Exercise: at which volume per atom does the pressure of AlN (zinc blende) reach −3 GPa, within 1 GPa? Calculations with revPBE+D4 in VASP 6.6.1 answer this. The available settings are limited to 9.792, 10.001, 10.417 and 11.042 Å³.

The first run, at 11.042 Å³, gives −13 GPa.

So far the result is too low, and a smaller volume means a higher pressure. This points to 10.417 Å³, which gives −3 GPa.

The result meets the target −3 GPa within the tolerance, so no further run is needed.